Finding the pressure that gives Ti3Al2Mo3C4 (P-3m1) a target density

The task is to find the pressure at which Ti3Al2Mo3C4 (P-3m1) has a density of 6.010 g/cm³, to within 0.020 g/cm³. The calculations use PET-OMat-S in UPET. Our choice is restricted to 0, 4, 8 and 12 GPa, because these are the only settings at which a run can be done.

At 0 GPa, the starting point, the result is 5.879 g/cm³.
The current value is too low, and since pressure raises the density, we choose 8 GPa for the next run. It yields 6.119 g/cm³.
Fitting a straight line through the last two results gives about 4.4 GPa. The next run is at 4 GPa, as close as we can get, and it gives 6.003 g/cm³.
This matches the target of 6.010 g/cm³ within the tolerance, so the search stops after three runs.